## Finding the thickness of a film with (110) faces that gives CdSe (zinc blende) a chosen minimum direct gap

The aim here is to find the thickness of a film with (110) faces at which the minimum direct gap of CdSe (zinc blende) reaches 2.413 eV, to within 0.020 eV. This was done with calculations using HSE06 in VASP. Before these calculations, the structures were relaxed using a different method, PBEsol. Because the available runs cover just 6.4, 8.6, 10.7 and 12.9 Å, the question can only be answered to the resolution of these settings.

The search began with a run at 12.9 Å, giving 2.103 eV. The first run used the setting at one end of the available range, and the value it gave was too low. This meant that only the settings on one side of it were left to try, so the next run used 8.6 Å, which gave 2.322 eV. Moving in the same direction but further, to 6.4 Å, gives 2.420 eV. Since this is within the tolerance, the search stopped at this point, having taken three runs.